For PtRu (P4/mmm), the aim is a minimum optical phonon frequency of 150 cm⁻¹, within 1 cm⁻¹. The shear strain between [001] and [100] is varied, and each setting is calculated with r2SCAN in GPAW 26.7.0. No settings other than 0, +1.12, +2.25 and +3.38 % can be run.

The initial run is made at +1.12 % and gives 154 cm⁻¹. Since the value is too high and one run gives no trend, a further run follows at +2.25 %. It gives 151 cm⁻¹. This result is within the tolerance. No further run is needed.